Finding the share of Ru replaced by Os that sets the lattice parameter b of RuP2 (Pnnm)

Goal: find the share of Ru replaced by Os that gives RuP2 (Pnnm) a lattice parameter b of 5.8863 Å, to within 0.0008 Å. Each run is a PBEsol calculation in the unnamed plane-wave code. The search is limited to 0, 25, 50, 75 and 100 %. Runs at other settings are not possible.

A first calculation at 100 % returns 5.8886 Å. After a first run at the end of the range that came out too high, only one direction is left. 50 % gives 5.8795 Å.

At 50 % and 100 % the value is on opposite sides of the target. A run at 75 % gives 5.8844 Å. Neighbouring settings 75 % and 100 % bracket the target of 5.8863 Å. Neither result is close enough. The nearer one is 75 %, with 5.8844 Å. A straight line between them meets the target at about 86 %.